Among 10 crystals that contain germanium, we looked for one with a minimum direct gap of 5.09 eV, within 0.20 eV. The minimum direct gap was calculated with r2SCAN+D3(BJ) in GPAW 26.7.0, candidate by candidate. We started from earlier results. The table gives the formation energy for each candidate.

```
candidate	structure	formation energy (eV/atom)
GeSn2Se6	P-31m	-0.345
GeBiTe3	R-3	-0.190
Cs2GeF6	Fm-3m	-3.039
GeSnS4	P3m1	-0.459
Si3GeC2O4	C2	-1.456
GeSnSe4	P-3m1	-0.291
MgGeN2	P3m1	-0.548
Ge3Se2S4	P-1	-0.307
ZnGeCl6	C2	-1.131
Ge3Sb2O9	P6_3/m	-1.654
```

We relied on a trend seen in crystals that contain germanium. Where the formation energy was higher, the minimum direct gap was mostly smaller. The next candidate was picked on that basis.

GeBiTe3 was calculated first. The minimum direct gap was 0.63 eV. That was too low. So a crystal with a lower formation energy came next: Ge3Sb2O9, with −1.654 eV/atom. It gave 3.94 eV. The result was below the target. We chose Cs2GeF6, whose formation energy was lower at −3.039 eV/atom. It gave 7.30 eV. The search ended without a match. The results so far and the search rule put the wanted formation energy between −3.039 eV/atom and −1.654 eV/atom. No untried candidate lay in that range. The closest result was that of Ge3Sb2O9, at 3.94 eV.